We want to find the strain along [010] under uniaxial stress at which the density of AlGa3O6 (Cm) reaches 5.366 g/cm³, within 0.005 g/cm³. To answer this, we run calculations with PBEsol in VASP 6.6.1. Our runs are limited to the settings -2, -1, 0, +1 and +2 %.

We begin with a run at 0 %, which gives 5.333 g/cm³.
So far the result is too low. We know that stretching a crystal usually lowers its density. This points to -2 %, which yields 5.381 g/cm³.
We fit a straight line to the last two runs and find the target at roughly -1.4 %. Running at -1 %, the nearest available setting, gives 5.356 g/cm³.
The target of 5.366 g/cm³ lies between the results for -2 % and -1 %, two neighbouring settings, but neither result falls within the tolerance. The closest is -1 %, with 5.356 g/cm³. A straight line between the two results reaches the target at about -1.4 %.